The question was at which share of Pb replaced by Sn the density of PbS (rock salt) reaches 7.3 g/cm³, within 0.1 g/cm³. It was answered by calculations with LDA in VASP. Runs can only be carried out at the following settings: 0, 25, 50, 75 and 100 %.

The first run, at 50 %, gave 6.7 g/cm³. Too low a value was obtained, and one run does not show which way to go. A second run at 100 % gave 5.4 g/cm³. A linear estimate from the last two runs puts the target at about 27 %, so the nearest setting available, 25 %, was used next. It gave 7.3 g/cm³. The target of 7.3 g/cm³ is met within the tolerance, so no further runs were needed.